# A crystal with a specified effective electron mass from among crystals of space group I-4

We sought which of 8 crystals of space group I-4 has an effective electron mass of 0.75 mₑ, within 0.10 mₑ, calculating the effective electron mass one candidate at a time with PBE in ABINIT 10.8.3.

Earlier calculations provide the band gap for every candidate, as summarized below.

```
candidate  band gap (eV)
InPS4               2.31
ZnGa2S4             2.23
Ga5As4P             0.42
ZrHfTi2O8           3.22
Zr2HfSiO8           4.09
AlAgSi2N4           1.70
LiAlSi2N4           3.32
AlCuSi2N4           2.06
```

Earlier results for crystals of space group I-4 show that those with a larger band gap mostly have a larger effective electron mass. This guides the choice among the candidates.

1. A first calculation for Ga5As4P gives 0.03 mₑ.
2. As the result is too low, AlAgSi2N4 was taken next because of its larger band gap, 1.70 eV, and it gives 0.33 mₑ.
3. On a linear estimate, the target should be met at a band gap near 3.49 eV. LiAlSi2N4, with a band gap of 3.32 eV, is the nearest of the remaining crystals and gives 0.43 mₑ.
4. Being too low, this led us to a candidate with a larger band gap, namely Zr2HfSiO8 (4.09 eV), for which the calculation gives 2.97 mₑ.

The search therefore concludes without finding a suitable crystal. According to the guiding rule and the values obtained so far, the band gap of the wanted crystal should lie between 3.32 eV and 4.09 eV, but every untried candidate lies outside this window. The nearest value, 0.43 mₑ, was found for LiAlSi2N4.